### Target band gap search in crystals that contain nitrogen

This search goes through 9 crystals that contain nitrogen, calculating the band gap of each in turn with LAK in VASP 6.6.1, until one reaches 2.79 eV within 0.06 eV. Relaxation of the structures had been done with PBEsol ahead of these runs. For guidance, the known mean atomic mass of each candidate appears in the following table.

| candidate | mean atomic mass (u) |
|---|---|
| Ga2PN (Cm) | 46.11 |
| YIn3N4 (C2/m) | 61.17 |
| Sc2GaN3 (Immm) | 33.61 |
| Sc2GaN3 (P-3m1) | 33.61 |
| TaCrN2 (P-6) | 65.24 |
| HfTiSiN (R3m) | 67.11 |
| YSc5N6 (P2/m) | 33.14 |
| Li4NF (I4_1/a) | 10.13 |
| Mg4OsN4 (P-43m) | 38.16 |

Earlier results for crystals that contain nitrogen show that those with a higher mean atomic mass mostly have a smaller band gap. This guides the choice. Starting with Sc2GaN3 (P-3m1) gives 1.43 eV. Below target, so the search moves to a lower mean atomic mass: Li4NF at 10.13 u gives 2.75 eV. Li4NF meets the target of 2.79 eV with 2.75 eV, after two runs.